This section describes a search for the biaxial strain in the (001) plane that brings the bulk modulus of GaInP2 (P-4m2) to 70.47 GPa, within a tolerance of 0.80 GPa. All runs used PBEsol in Quantum ESPRESSO 7.5. Only the settings -1.5, 0, +1.5 and +3 % are accessible in these calculations.

The first run, at 0 %, gives 75.53 GPa. This is too high, and a single run does not show in which direction to move, so a second run was made at +1.5 %. It gives 70.08 GPa. With this, the target of 70.47 GPa is met within the tolerance, and the search is finished after two runs.